## Adjusting pressure to obtain a given mean nearest-neighbour distance for NaLi2TiCuSe4 (P-42m)

This section determines the pressure at which NaLi2TiCuSe4 (P-42m) attains a mean nearest-neighbour distance of 2.485 Å, within 0.003 Å, using PBE calculations carried out in CP2K 2026.2. Calculations are available at 0, 1, 2 and 4 GPa and at no other settings.

We begin at 0 GPa, where the calculation yields 2.519 Å. The value so far is too high. Since pressure usually brings the atoms closer together, the next setting is 1 GPa, which gives 2.500 Å. Fitting a straight line to the last two runs gives an estimate of about 1.8 GPa for the target. With 2 GPa as the nearest available setting, the result is 2.484 Å. Here the result agrees with the target of 2.485 Å to within the tolerance, and the search closes after three runs.